### Matching a set ionisation energy within films that contain gallium

One candidate at a time, the ionisation energy of 11 films that contain gallium is calculated with optB88-vdW in CP2K until one comes to 5.2 eV, within 0.1 eV. The crystal structures had been relaxed beforehand with PBEsol.

The band gap of each candidate is known from previous calculations:

```
candidate           crystal structure                    film  band gap (eV)
Al3GaIn2N6(10-10)                   –  9 Å, In at the surface            1.2
GaInS3(11-20)                     R3c                   6.4 Å            1.1
GaAs(10-10)                  wurtzite                  10.4 Å            0.9
LiGaS2(010)                    Pna2_1                   3.9 Å            3.0
AlGa4As3P2(11-20)                 R3m                   3.9 Å            1.7
Al2GaP3(11-20)                   P3m1                   3.9 Å            2.2
Ga5As4P(11-20)                    R3m                   7.9 Å            1.0
Ga2Se3(010)                        Cc                   5.8 Å            1.4
GaBSb2(11-20)                    P3m1                   4.0 Å            0.9
Ga2PN(11-20)                      R3m                   3.5 Å            2.4
Al3Ga2B5N10(11-20)                  –  7 Å, Ga at the surface            2.0
```

For films that contain gallium, previous results link a larger band gap to a higher ionisation energy in most cases, which informs the next choice. For AlGa4As3P2(11-20), the first candidate, the ionisation energy comes out as 5.6 eV. Too high. The next choice is Al3GaIn2N6(10-10), whose band gap is smaller at 1.2 eV. It yields 5.4 eV. The result exceeds the target. Next is a crystal with a smaller band gap, GaAs(10-10) (0.9 eV), which gives 5.0 eV. Linear estimate: band gap about 1.1 eV. Nearest remaining candidate: GaInS3(11-20), at 1.1 eV. Result: 6.4 eV. Since the value is above the target, a candidate with a smaller band gap follows: Ga5As4P(11-20), at 1.0 eV. Result: 5.2 eV. It matches the target of 5.2 eV. Search complete after five runs.